### Searching among crystals that contain copper for a chosen degree of spin polarisation near the Fermi level

The search here runs through 11 crystals that contain copper, looking for a degree of spin polarisation near the Fermi level of 66 % within 2 %. Each candidate is calculated in turn with PBEsol, using GPAW 26.7.0. Each candidate's volume per atom has been calculated before, and the values are listed below.

```
candidate,structure,volume per atom (Å³)
Co7Cu,C2/m,10.601
FeCuPt2,P4/mmm,13.526
CoCu2,I4/mmm,11.114
FeCo3Cu3W,P-4m2,11.412
FeCuSi2,Pmn2_1,12.280
NiCu2Ru,P4/mmm,11.832
TiCu2Pd,P4/mmm,13.460
Mn3Cu5Ag2,P4/mmm,13.207
CoCu,WC type,11.009
Al2Ni2Cu3Pt3,Pm,13.031
LaMnCu2,P4/mmm,17.109
```

Previous results offer a hint for crystals that contain copper: where the volume per atom is larger, the degree of spin polarisation near the Fermi level is mostly lower.

The first candidate is NiCu2Ru, and its degree of spin polarisation near the Fermi level comes out as 45 %. Since the value is below the target, Co7Cu follows, its volume per atom of 10.601 Å³ being smaller. It returns 72 %. Going by a straight line through the last two results, the target should sit at a volume per atom of about 10.875 Å³. Next comes CoCu (11.009 Å³), giving 66 %. This is the crystal the search was looking for, found after three runs.